### Control of the band gap of LiCl (wurtzite) through the thickness of a film with (10-10) faces

The aim was a band gap of 5.764 eV for LiCl (wurtzite), within 0.004 eV, by varying the thickness of a film with (10-10) faces. Calculations used PBE in VASP. Only 3.4, 6.8, 10.2 and 13.6 Å are available as settings for the runs.

The first run, at 3.4 Å, gives 5.999 eV. The first run, at one end of the range of settings, gave a value above the target. All remaining settings lay on one side of it. We therefore ran 6.8 Å next, which gave 5.831 eV.

We went further in the same direction, to 13.6 Å. This gives 5.764 eV. The result is close enough to 5.764 eV, so no further runs were needed.